The pressure is varied until the calculated volume per atom of CdF2 (fluorite) comes within 0.050 Å³ of 12.482 Å³. All runs use PET-OMAD-S in UPET 0.3.1. Runs are restricted to the settings 0, 2.5, 5 and 10 GPa.

The initial run is made at 0 GPa and gives 13.052 Å³. At this stage the result was too high. It is known that pressure lowers the volume per atom. Accordingly, the search moved to 2.5 GPa, where the calculated value was 12.759 Å³. A linear estimate from the last two runs places the target near 4.9 GPa. The closest available setting is 5 GPa, which gives 12.509 Å³. This result lies within the tolerance, and the search ended.

The table below lists each run in the sequence in which it was performed.

```
pressure (GPa)  volume per atom (Å³)
0                             13.052
2.5                           12.759
5                             12.509
```